We seek a crystal among 13 crystals of two elements with a maximum zone-centre phonon frequency without LO shift of 579.89 cm⁻¹, within 20.00 cm⁻¹. The maximum zone-centre phonon frequency without LO shift is computed for one candidate at a time. The calculations use PET-OMat-S+D3(BJ) in UPET 0.3.1.

The table gives the mean nearest-neighbour distance for each candidate. These values come from earlier calculations.

\begin{tabular}{lrr}
\hline
candidate & structure & mean nearest-neighbour distance (Å) \\
\hline
Y2O3 & R3m & 2.205 \\
SiSe2 & P3\_121 & 2.303 \\
In2S3 & Cmc2\_1 & 2.492 \\
SiSe2 & rutile & 2.408 \\
TiC & zinc blende & 2.033 \\
WS2 & P6\_3/mmc & 2.407 \\
Tl2Te5 & I4/m & 2.946 \\
BP & wurtzite & 1.947 \\
Mg3P2 & P-3m1 & 2.560 \\
SiS2 & rutile & 2.233 \\
Te5Se & C2 & 2.795 \\
MnS2 & P-1 & 2.225 \\
InSb & zinc blende & 2.838 \\
\hline
\end{tabular}

For crystals of two elements, mean nearest-neighbour distances and maximum zone-centre phonon frequencies without LO shift mostly move in opposite directions in earlier results. So a larger mean nearest-neighbour distance points to a lower maximum zone-centre phonon frequency without LO shift. The choice follows this rule. We start with MnS2. The result is 478.34 cm⁻¹. The value falls short of the target. We pick a smaller mean nearest-neighbour distance. TiC has 2.033 Å and yields 578.48 cm⁻¹. This matches the target of 579.89 cm⁻¹. The crystal sought is found after two runs.